Goal for CoNi2B3 (Amm2): find the biaxial strain in the (001) plane that gives a volume per atom of 8.25 Å³, to within 0.01 Å³. Runs are done in SevenNet 0.13.0 at the SevenNet-l3i5 level. The available settings are 0, +1, +2 and +3 %, and no others can be run.

Run 1, at 0 %, yields 8.00 Å³. So far the value is too low. Known from physics: stretching a crystal usually gives it more volume. Next run uses +1 % and gives 8.08 Å³. The last two runs, joined by a straight line, put the target near +3.1 %. Next is +3 %, the nearest available, with 8.25 Å³. That is within the tolerance of the target, so the search stops here.

Below are the runs, in the order they were done.

| strain (%) | volume per atom (Å³) |
|---|---|
| 0 | 8.00 |
| 1 | 8.08 |
| 3 | 8.25 |